Goal: among 10 crystals of space group Pmmm that contain tin, find one whose longitudinal speed of sound is 4.5 km/s within 0.1 km/s. Method: SevenNet-0 calculations in SevenNet, one candidate after another. From earlier calculations, the mean nearest-neighbour distance of every candidate is already known:

```
candidate,mean nearest-neighbour distance (Å)
HfSiSn2O8,1.97
Ti2SiSnO8,1.92
Hf2GeSnO8,1.99
Hf2SiSnO8,1.97
ZrHf2SnO8,2.09
ZrSiGeSnO8,1.92
SiGeSn2O8,1.92
NiAgPd4Sn2,2.80
CoNiPd4Sn2,2.73
Zr2SiSnO8,1.97
```

To decide which candidate to try, we use what is known about crystals of space group Pmmm that contain tin. Earlier results show that those with a larger mean nearest-neighbour distance mostly have a lower longitudinal speed of sound.

Candidate 1 is Hf2SiSnO8, with a calculated longitudinal speed of sound of 6.8 km/s.

This is too high, so the next candidate should have a larger mean nearest-neighbour distance. We take NiAgPd4Sn2, whose mean nearest-neighbour distance is 2.80 Å. It gives 4.1 km/s.

From the last two results, a straight line points to a mean nearest-neighbour distance near 2.68 Å. CoNiPd4Sn2 is nearest among those left, with 2.73 Å, and gives 4.5 km/s.

The result lies within the tolerance around the target, which makes this crystal the answer to the search.